For Mg4Te3Se (Cm), I'm looking for the biaxial strain in the (001) plane that gives a mean nearest-neighbour distance of 2.7111 Å ± 0.0020 Å, using PBE in VASP. For this check, the available settings are -1.5, 0, +1.5 and +3 %, so the answer has to come from one of those.

Run 1 at +1.5 % comes out at 2.7210 Å. Stretching a crystal usually moves its atoms apart. Given that the value is too high, −1.5 % is the sensible next setting, and it gives 2.6992 Å.

A straight line through the last two runs reaches the target at about +0.1 %. The nearest available setting is 0 %, which gives 2.7107 Å. That meets the target of 2.7111 Å within the tolerance. The search is finished.